Candidates: 9 crystals that contain scandium. The maximum zone-centre phonon frequency without LO shift of each is calculated in turn with PBEsol in CP2K 2026.2 until one reaches 232.2 cm⁻¹ within 10.0 cm⁻¹. The table below gives the mean atomic mass of every candidate, which is known beforehand.

| candidate | mean atomic mass (u) |
|---|---|
| ScAlP2 (P4/mmm) | 33.5 |
| ScS (rock salt) | 38.5 |
| ScNi2 (cubic Laves) | 54.1 |
| ScAg2 (I4/mmm) | 86.9 |
| Y2ScGaN4 (R-3m) | 43.6 |
| ScAlAs2 (P4/mmm) | 55.4 |
| ScInN2 (P3m1) | 46.9 |
| ScInO3 (R-3) | 41.6 |
| Sc2Ti2O7 (Fd-3m) | 27.1 |

Guide for crystals that contain scandium: a higher mean atomic mass mostly means a lower maximum zone-centre phonon frequency without LO shift, according to earlier results. ScInO3 is calculated first. Its maximum zone-centre phonon frequency without LO shift is 602.2 cm⁻¹. To bring the value down, a crystal with a higher mean atomic mass is taken: ScAg2, at 86.9 u. Its result is 218.0 cm⁻¹. The last value is too low. Moving to a lower mean atomic mass, the next candidate is ScAlAs2, with 55.4 u. It gives 267.3 cm⁻¹. The mean atomic mass window set by the results and the search rule, 55.4 u to 86.9 u, contains no untried candidate, so the search ends without a match. The closest result was for ScAg2, which gave 218.0 cm⁻¹.